# Tuning the density of Al2CoNi (P2/m) by biaxial strain in the (010) plane

Exercise: at which biaxial strain in the (010) plane does the density of Al2CoNi (P2/m) reach 5.754 g/cm³, within 0.010 g/cm³? Calculations with PBE in VASP 6.6.1 answer this. Only the settings -1.5, -0.75, 0, +0.75 and +1.5 % can be used for runs.

At 0 %, the first run gives 5.702 g/cm³.

Because stretching a crystal usually lowers its density, a result that is too low calls for -0.75 % next. It gives 5.748 g/cm³. This is within the tolerance, and the search stops here, after two runs.